# Selection among crystals of three elements by density

The task is to find, among 11 crystals of three elements, one with a density of 3.1 g/cm³ ± 0.2 g/cm³. The candidates are calculated one after another with PBE in CP2K.

The search is guided by the mean atomic mass, which is known for all candidates:

| candidate | structure | mean atomic mass (u) |
|---|---|---|
| Sc2Sn2Se5 | Cm | 80.24 |
| Al3BiAs2 | P3m1 | 73.30 |
| TaNbP2 | Pmma | 83.95 |
| AlBiO4 | P6_3mc | 49.99 |
| Ta3CrC2 | P6_3/mmc | 103.14 |
| RbSb2S4 | P-1 | 65.32 |
| Hf2S3O | P2_1 | 78.19 |
| Y3TaO7 | C222_1 | 50.88 |
| CoNi2Si6 | P-3m1 | 38.31 |
| Zn4TeO3 | P-43m | 54.64 |
| Al3GaS6 | R3 | 34.30 |

The choice is guided by a trend seen in earlier results for crystals of three elements: where the mean atomic mass is higher, the density is mostly higher.

We start with Zn4TeO3, which gives 5.7 g/cm³.

The last value is too high. Choosing a lower mean atomic mass leads to Al3GaS6, with a mean atomic mass of 34.30 u, which gives 3.2 g/cm³.

Al3GaS6 meets the target with 3.2 g/cm³, after two runs.